This search looks for the pressure that brings the lattice parameter a of PdIr3SiGe (Pmma) to 5.4745 Å, within 0.0050 Å, using PBE in VASP. Possible settings: 0, 3, 6, 9 and 12 GPa only.

Run one is at 0 GPa and gives 5.5011 Å. Current result too high, and pressure usually shortens the lattice parameters, so the search moves to 3 GPa. Result: 5.4755 Å. The search ends with this run, as the result lies within the tolerance.